Finding the pressure that gives GaTe (P6_3/mmc) a chosen volume per atom

Which pressure gives GaTe (P6_3/mmc) a volume per atom of 25.75 Å³, within 0.30 Å³? Calculations with rev-vdW-DF2, carried out in VASP, settle this. Calculations are available only at 0, 2, 4, 6 and 8 GPa.

Starting at 4 GPa, the calculation returns 27.45 Å³. So far the value is too high. The relevant fact is that pressure lowers the volume per atom. Accordingly, 8 GPa is tried next. Its result is 25.65 Å³. This meets the target of 25.75 Å³ within the tolerance. Two runs were needed in total.